### Worked exercise: screening crystals of space group P2_1 for a given volume per atom

Using PET-OMAD-S in UPET 0.3.1, we calculated the volume per atom of one candidate at a time, looking among 10 crystals of space group P2_1 for a value of 18.365 Å³ within 0.500 Å³.

For every candidate, the mean atomic mass had been known beforehand. The table below gave it.

```
candidate  mean atomic mass (u)
Ga4AsPN2                  51.60
CdAgIrSn                 132.80
Zn2SiGeN4                 35.94
Pt2Bi3Sb                 189.81
Pt2Bi3As                 182.00
GaCo2As                   65.63
Pt2Bi3P                  174.68
Zn3MoN4                   43.51
HfTiO4                    48.39
Co2SiGe                   54.65
```

For crystals of space group P2_1, earlier results indicated that a higher mean atomic mass mostly went with a larger volume per atom. We used this to choose among the candidates. Starting with Pt2Bi3As, we found a volume per atom of 23.393 Å³. Being too high, the result led to the choice of CdAgIrSn, a crystal with a lower mean atomic mass of 132.80 u, which yielded 18.248 Å³. The value was close enough to 18.365 Å³, and the search stopped with this crystal.